We search 15 crystals that contain sodium for one with a maximum zone-centre phonon frequency without LO shift of 556.9 cm⁻¹ within 20.0 cm⁻¹, calculating the maximum zone-centre phonon frequency without LO shift with PET-OMat-S in UPET for one candidate at a time. Earlier calculations provide the volume per atom for every candidate, as the following table shows.

| candidate | structure | volume per atom (Å³) |
|---|---|---|
| Na3VP2Cl2 | Fmm2 | 28.7 |
| NaAg2PS4 | I-42m | 22.9 |
| CsNa2As | Heusler | 29.7 |
| BaNa2NCl | P4/mmm | 24.9 |
| NaIn | Fd-3m | 26.3 |
| NaInS2 | R-3m | 21.6 |
| CsNaNbSe2 | P3m1 | 29.5 |
| Na2CdSnSe4 | C2/m | 25.1 |
| NaCo4Sb12 | Im-3 | 22.7 |
| NaVAgF6 | F-43m | 17.4 |
| NaHf2SbO6 | I-42m | 13.2 |
| NaTiS2 | R-3m | 18.5 |
| NaGa4 | I4/mmm | 20.8 |
| NaZnSb | P4/nmm | 25.2 |
| NaLiIn2Te2 | P-3m1 | 29.7 |

Earlier results for crystals that contain sodium show that those with a larger volume per atom mostly have a lower maximum zone-centre phonon frequency without LO shift, and this trend guides the choice among the candidates.

The search begins with Na2CdSnSe4, which yields 194.6 cm⁻¹. To bring the value up, we select NaVAgF6, whose volume per atom of 17.4 Å³ is smaller, and obtain 561.6 cm⁻¹. This crystal is the one sought, and the search ends.